For TaP (WC type), the biaxial strain in the (0001) plane yielding a minimum optical phonon frequency of 343.91 cm⁻¹ to within 0.70 cm⁻¹ is sought. LDA calculations with SIESTA are used for this purpose. Calculations were restricted to -1.2, 0, +1.2 and +2.4 %.

At 0 %, a value of 349.65 cm⁻¹ is obtained. This exceeds the target, and with only one run available the direction of change is unknown. A run at +2.4 % gives 339.05 cm⁻¹.

From a straight line through the two most recent results, the target is expected at about +1.3 %. At +1.2 %, the nearest available setting, 344.05 cm⁻¹ is obtained. The tolerance is therefore satisfied, and the search was completed after three runs.